Which strain along [001] under uniaxial stress gives Mg4Zn3O7 (Cm) a transverse strain of -0.519 %, within 0.060 %? Runs with rigid-ion Morse in LAMMPS are used to find it. Runs are available only at -3, -1.5, +1.5 and +3 %.

The search starts at +1.5 %. The result is -0.336 %. The last result was too high. The next setting was chosen on the side indicated by a known effect. That effect is that a crystal that is stretched in one direction usually shrinks across it. With +3 %, the value is -0.639 %. The settings +1.5 % and +3 % are neighbours. The target of -0.519 % lies between their results. Neither result is within the tolerance. The closer one is +3 %, with -0.639 %. A straight line between the two results reaches the target at about +2.4 %.